A target minimum direct gap among crystals of four elements

Which of 11 crystals of four elements has a minimum direct gap of 3.676 eV, within 0.100 eV? The minimum direct gap is calculated for one candidate at a time, with optB88-vdW in VASP 6.6.1. Before the calculations, all structures were relaxed with r2SCAN.

The mean atomic mass of each candidate is already known. It is listed below.

```
candidate     structure  mean atomic mass (u)
Zr4NiPt3Ge4         R3m                 108.3
LaYGa2O6          I-42m                  46.3
Mg2Cd2TeS3          R3m                  62.2
Zn5TeSeS3           R3m                  63.0
AlAgSnTe4           I-4                 109.1
Y2TaNbO8             P2                  48.3
Sc2TaNbO8            P2                  41.0
Ag2GePbS4          Ama2                  78.0
Rb2InAgF6         Fm-3m                  50.8
Al2SiGeO7            Cm                  24.2
LaHfNO2      I2_12_12_1                  72.7
```

Earlier results for crystals of four elements suggest a rule. A higher mean atomic mass mostly comes with a smaller minimum direct gap. Candidates were chosen with this in mind.

The search starts with Mg2Cd2TeS3. The result is 0.255 eV. The result is below the target. So the next candidate has a lower mean atomic mass: Al2SiGeO7, at 24.2 u. It gives 3.905 eV. This is too high. A crystal with a higher mean atomic mass is next. This is Sc2TaNbO8, with a mean atomic mass of 41.0 u. It gives 3.663 eV. This crystal is therefore the one sought.